The task was to find which of 12 crystals that contain tellurium has a density of 2.838 g/cm³, within 0.200 g/cm³. The density was calculated for one candidate at a time with r2SCAN+D3(BJ) in VASP.

The candidates and their known mean atomic mass were as follows.

```
candidate       structure  mean atomic mass (u)
Ga4TeSe3             P3m1                 80.43
WTeS                   Pm                114.50
Mo4Te5Se3              Pm                104.89
Bi2Te2Se             R-3m                150.43
Si2Sb2Te3S3            P1                 77.87
TeH3C4             P2_1/c                 22.33
As2Te2S                Cm                 87.42
Sc4Sb3AsTe4Se8        R3m                 88.11
ReMo3Te4S4             Pm                 92.73
Au8TeSe4S3           P3m1                132.21
Bi2Sb2Te5S             Cm                133.15
MgCdTe2             P-4m2                 97.98
```

The candidates were ordered using a trend found in earlier results for crystals that contain tellurium: those with a higher mean atomic mass mostly had a higher density.

1. A first calculation for Bi2Sb2Te5S returned 6.789 g/cm³.
2. Since the value exceeded the target, Si2Sb2Te3S3 was chosen for its lower mean atomic mass of 77.87 u. The result was 4.583 g/cm³.
3. By linear estimate, the target corresponded to a mean atomic mass of about 34.14 u. TeH3C4 was the closest remaining match at 22.33 u and gave 2.791 g/cm³.

The result met the target of 2.838 g/cm³ within the tolerance, so this was the crystal being sought.